The aim is to find the biaxial strain in the (001) plane at which Cs4TiSnCl12 (P4/mmm) has a volume per atom of 29.840 Å³, within 0.020 Å³. The volume per atom is calculated with PBEsol in GPAW. Calculations are available only at -0.5, 0, +0.5 and +1 %.

The search begins at +0.5 %, with a result of 29.998 Å³.

It is known that stretching a crystal usually gives it more volume. With the value so far too high, the search moves to 0 %, which yields 29.842 Å³. The result lies within the tolerance, so the search stops here.